TiSiO4 (P2): setting the minimum direct gap by means of biaxial strain in the (001) plane

The biaxial strain in the (001) plane is varied until the minimum direct gap of TiSiO4 (P2) equals 3.682 eV to within 0.020 eV. Each run is a calculation with PBE in GPAW. Calculations are available only at the following settings: 0, +1.2, +2.4 and +3.6 %.

The search begins at 0 %, where the result is 3.729 eV. With the first run placed at the limit of the range and its value above the target, the choice of direction is fixed. The workflow proceeds to +1.2 %, for which the result is 3.649 eV. The target of 3.682 eV lies between the results for 0 % and +1.2 %, which are neighbouring settings, but neither result is within the tolerance. The closer of the two is +1.2 %, with 3.649 eV. Linear interpolation between the two results places the target at about +0.7 %.